Locating a required surface energy among films with (110) faces

The question is which of 15 films with (110) faces has a surface energy of 1.28 J/m², within 0.09 J/m². The surface energy is calculated for one candidate at a time with PBE in GPAW 26.7.0.

The following table gives, for each candidate, the mean nearest-neighbour distance taken from earlier calculations.

| candidate | crystal structure | film | mean nearest-neighbour distance (Å) |
|---|---|---|---|
| KI(110) | CsCl type | 9.2 Å | 3.7025 |
| AlN(110) | zinc blende | 4.7 Å | 1.8362 |
| PbSe(110) | rock salt | 13.2 Å | 2.8997 |
| V2CN(110) | P4/mmm | 8.3 Å | 2.0025 |
| GaAs(110) | zinc blende | 6.1 Å | 2.4877 |
| TiTaRu2(110) | P4/mmm | 8.8 Å | 2.6372 |
| Ni4Mo(110) | I4/m | 12.2 Å | 2.4943 |
| Li2S(110) | antifluorite | 6.0 Å | 2.4159 |
| K(110) | bcc | 14.9 Å | 4.5214 |
| Al2CuRu(110) | P4/mmm | 8.7 Å | 2.5583 |
| ScAuSn(110) | half-Heusler | 11.5 Å | 2.7796 |
| BaS(110) | rock salt | 13.7 Å | 3.0936 |
| K2IBr(110) | P4/mmm | 14.8 Å | 3.5092 |
| FeCoNi2B2(110) | Fmm2 | 5.4 Å | 2.0322 |
| ZnTe(110) | zinc blende | 13.1 Å | 2.6335 |

In earlier results for films with (110) faces, the mean nearest-neighbour distances and surface energies mostly move in opposite directions: a larger mean nearest-neighbour distance goes with a lower surface energy. The search draws on this. The search starts with Al2CuRu(110), for which the calculation gives 1.58 J/m². This is above the target, so a crystal with a larger mean nearest-neighbour distance is taken next. The choice is ScAuSn(110), whose mean nearest-neighbour distance is 2.7796 Å, and it gives 1.26 J/m². With this result inside the tolerance, the search identifies this crystal as the one sought.